Aim: a crystal among 9 crystals of space group R-3m with a density of states near the Fermi level of 0.49 states/eV per atom, within 0.01 states/eV per atom. Method: AM05 in Elk 10.4.9, one candidate at a time. Before these calculations, I had relaxed the crystal structures with PBEsol.

Known beforehand is the mean atomic mass of each candidate, as listed here:

```json
[
  {"candidate": "TaVC2", "mean atomic mass (u)": 64},
  {"candidate": "MgAl", "mean atomic mass (u)": 26},
  {"candidate": "ZrTaC2", "mean atomic mass (u)": 74},
  {"candidate": "InAuO2", "mean atomic mass (u)": 86},
  {"candidate": "TaNbC2", "mean atomic mass (u)": 74},
  {"candidate": "CoCu", "mean atomic mass (u)": 61},
  {"candidate": "AlNi", "mean atomic mass (u)": 43},
  {"candidate": "VMoC2", "mean atomic mass (u)": 43},
  {"candidate": "Li", "mean atomic mass (u)": 7}
]
```

I guide the choice by a trend seen in earlier results for crystals of space group R-3m: those with a higher mean atomic mass mostly have a lower density of states near the Fermi level. Run 1: InAuO2, with a density of states near the Fermi level of 0.16 states/eV per atom. The value is below the target. I move to AlNi, whose mean atomic mass is lower (43 u), and obtain 0.40 states/eV per atom. I estimate with a straight line through the last two results that the target lies at a mean atomic mass of about 27 u. The nearest remaining candidate, MgAl (26 u), gives 0.42 states/eV per atom. Since the result falls short of the target, I choose Li, with a lower mean atomic mass of 7 u. It yields 0.49 states/eV per atom. With this crystal the target is met, and I end the search after four runs.